I searched for the biaxial strain in the (001) plane at which the band gap of Mg5CdO6 (C2/m) comes to 4.360 eV, with a tolerance of 0.010 eV, running HSE06@PBE in GPAW 26.7.0. The structures were relaxed beforehand with PBEsol, not with the method used for these values. Runs are only possible at -0.75, 0, +0.75 and +1.5 %, so I'll stick to those.

First I tried 0 %. That gives 4.549 eV. The value is above the target, and with a single point I can't tell the direction, so I tried +0.75 % next, which gives 4.458 eV. A linear estimate from the last two runs gives roughly +1.56 %, so the next run was at +1.5 %, the closest I can do, with 4.366 eV. That falls inside the tolerance, and the search took three runs in total.